Adjusting pressure to reach a set density in Nb5C2N3 (R-3m)

The question was which pressure gave Nb5C2N3 (R-3m) a density of 8.32 g/cm³, within 0.01 g/cm³. It was answered with calculations using PBEsol in VASP 6.6.1. Only the settings 0, 2, 4 and 8 GPa were available for the runs.

At 0 GPa, the first run gave 8.21 g/cm³.

Because pressure raises the density, a result that was too low indicated which side to search next. The workflow ran 4 GPa and obtained 8.31 g/cm³. This met the target: at 4 GPa the value was 8.31 g/cm³, after two runs in total.